Ge8Se7S (Cm): the strain along [010] under uniaxial stress required for a prescribed minimum direct gap

Calculations at the rev-vdW-DF2 level in Quantum ESPRESSO 7.5 were used to locate the strain along [010] under uniaxial stress at which Ge8Se7S (Cm) attains a minimum direct gap of 0.811 eV, to within 0.006 eV. Runs can be carried out only at -2.25, -1.5, -0.75 and 0 %, with no intermediate settings.

Starting at 0 %, we obtain 0.923 eV. With the first run placed at one end of the range of settings and its result too high, all remaining candidates lie on a single side. Among them, -1.5 % comes next, and it gives 0.843 eV. The linear estimate based on the last two runs is about -2.10 %, and the closest setting that can be used, -2.25 %, gives 0.811 eV. The value is within the tolerance, which ends the search.